The aim is the strain along [001] under uniaxial stress at which SiO2 (C222_1) has a volume per atom of 15.84 Å³, within 0.02 Å³. Runs with PET-OMAD-S in UPET 0.3.1 are used to find it. Runs are available only at 0, +1, +2 and +3 %.

The search starts at 0 %, which gives 15.34 Å³. It is known that stretching a crystal usually gives it more volume. The value so far being too low, +1 % was chosen next and gave 15.50 Å³. A straight line through the last two runs reaches the target at about +3.1 %. The nearest available setting, +3 %, gives 15.83 Å³. With 15.83 Å³ at +3 %, the target of 15.84 Å³ is met after three runs.